# Finding the pressure at which ScN (rock salt) reaches a target lattice parameter a

We sought the pressure at which the lattice parameter a of ScN (rock salt) reaches 4.474 Å, within 0.002 Å, using PET-OMat-S calculations in UPET 0.3.1. Only the settings 0, 2, 4 and 6 GPa are accessible in the present set of runs.

Our initial setting of 2 GPa gives 4.503 Å. At this stage the result was too high. It is known that pressure usually shortens the lattice parameters, so 4 GPa was chosen next, giving 4.489 Å. From a straight line through the two most recent points, the target lies at roughly 6.1 GPa. At 6 GPa, the closest setting available, we obtain 4.474 Å. This lies within the tolerance, and the search for 4.474 Å ended after three runs.